**Search of crystals of three elements for a wanted transverse speed of sound**

Among 15 crystals of three elements, which one reaches a transverse speed of sound of 1.0 km/s, within 0.1 km/s? Candidates are calculated one by one with PET-OMAD-S in UPET. Below is the mean atomic mass of each candidate, which is known in advance.

```
candidate,structure,mean atomic mass (u)
Sc3AgIr2,P-3m1,104.5
Al5As2P3,R3m,37.8
La3ZnAg2,P-3m1,116.3
Ti3Ta2Al11,P4mm,50.1
K8Te3Se,Pm-3m,64.5
Hf3TiN4,Pm-3m,79.9
MgPdF6,R-3,30.6
AlGaO3,R3c,28.9
Ta2NbB6,R-3m,57.7
CdHg3S4,Cm,105.3
Zr3TiN4,Pm-3m,47.2
LiGaO2,R-3m,27.2
Y3Mg2Zn,P-3m1,63.5
YScN2,P3m1,40.5
HfGeN2,P4/mmm,69.8
```

To pick the next candidate, it helps that earlier results for crystals of three elements show the transverse speed of sound mostly falling as the mean atomic mass rises: a higher mean atomic mass tends to mean a lower transverse speed of sound. I began with Ti3Ta2Al11 and got a transverse speed of sound of 3.7 km/s. With the last result too high, La3ZnAg2 follows (mean atomic mass 116.3 u, which is higher), and it gives 1.0 km/s. With 1.0 km/s, La3ZnAg2 is within range of 1.0 km/s. In total it took two runs.